For Ga4SbAsP2 (Cm), an in-plane stress of 2.9 GPa is wanted, within 0.3 GPa. The biaxial strain in the (001) plane that gives it is found from PBEsol calculations in VASP. The runs are limited to -2.4, -1.2, +1.2 and +2.4 %.

First, -2.4 % is tried. It gives -3.4 GPa. -1.2 % is chosen next. The reason is that the current value is too low and more stretching needs more tensile stress. The run at -1.2 % gives -1.7 GPa.

The target is placed at about +2.0 % by a straight line through the last two runs. The run at +2.4 %, the nearest setting, gives 2.9 GPa. This is within the tolerance, and the search ends.